We look for the strain along [1-100] under uniaxial stress at which V3Ag2TeS6 (P-62m) has a uniaxial stress of −3.75 GPa, within 0.40 GPa, using PBEsol in VASP. We can run the calculations at -2.4, -1.2, +1.2 and +2.4 %, and at no other settings.

The search begins with a run at −1.2 %, which gives −1.90 GPa. The value so far is too high. Since more stretching needs more tensile stress, the next run uses −2.4 %, which gives −4.01 GPa. This is within the tolerance, so the search ends here. Between the runs, exactly −3.75 GPa is reached at about −2.25 %, by interpolation.